I wanted to find the biaxial strain in the (11-20) plane at which MoN (P6_3/mmc) has a mean nearest-neighbour distance of 2.1539 Å (tolerance 0.0010 Å), so I ran the chgnet package with CHGNet 0.3.0 at several settings. Any run I do has to be at one of -1.5, -1, -0.5 and 0 %, as no other settings are possible.

I started at 0 % and got 2.1835 Å. The value so far was too high. Since stretching a crystal usually moves its atoms apart, I knew which side to go to, and the next run at -0.5 % gave 2.1726 Å. From a linear estimate based on the last two results, the target should lie near -1.36 %. I ran the closest available setting, -1.5 %, and got 2.1538 Å. This is close enough to 2.1539 Å, and the search ended with that run.